At which thickness of a film with (010) faces does PdGe (Pnma) have a surface energy of 0.637 J/m², within 0.008 J/m²? We answer this question with CHGNet 0.3.0 calculations in the chgnet package. The calculations are possible at 3.6, 5.4, 7.1 and 8.9 Å and at no other setting.

The first run, at 3.6 Å, gives 0.870 J/m².

I start at one end of the range, and the result is too high. This leaves settings on one side only. With 5.4 Å, the value becomes 0.632 J/m².

The result falls within the tolerance, so no further run is needed.